The aim is the biaxial strain in the (001) plane that brings the minimum direct gap of Hf2SiSnO8 (I-4m2) to 3.352 eV within 0.007 eV. The calculations use LDA in GPAW. The geometries entering these calculations had been relaxed with r2SCAN. Calculations are available only at -1, 0, +1 and +2 %.

Starting at 0 %, we obtain 3.442 eV.

Since the result exceeds the target and the direction of change is not yet known, a second run follows at +2 %, yielding 3.350 eV.

This result lies within the tolerance, which ends the search after two runs.

By interpolating between the runs, we estimate that exactly 3.352 eV corresponds to about +1.96 %.